This entry seeks a crystal with a maximum zone-centre phonon frequency without LO shift of 362.14 cm⁻¹, within 10.00 cm⁻¹, among 10 crystals that contain aluminium. Each candidate is calculated in turn with PBEsol, using VASP 6.6.1.

The following table gives the known mean atomic mass of every candidate.

| candidate | mean atomic mass (u) |
|---|---|
| Al3BAsP3 (Pmm2) | 32.45 |
| Al2BAs2P (I-4m2) | 40.93 |
| AlGa4Sb5 (Imm2) | 91.47 |
| Al4As3P (I-42m) | 45.46 |
| AlGa2InAs4 (P-4m2) | 72.62 |
| Al2GaAs2P (I-4m2) | 50.75 |
| Al3S4 (Fd-3m) | 29.88 |
| AlInO3 (Cm) | 37.96 |
| ScAlSb2 (P4/mmm) | 78.86 |
| LiAlSn2O6 (R3) | 36.73 |

Among crystals that contain aluminium, a higher mean atomic mass has mostly gone with a lower maximum zone-centre phonon frequency without LO shift in earlier results, and the choice is guided by this.

Starting with Al4As3P, one obtains 403.45 cm⁻¹.

With the result above the target, AlGa2InAs4 follows, having a mean atomic mass of 72.62 u, which is higher. Its result is 364.90 cm⁻¹.

That result is within the tolerance, and this crystal is therefore the one sought.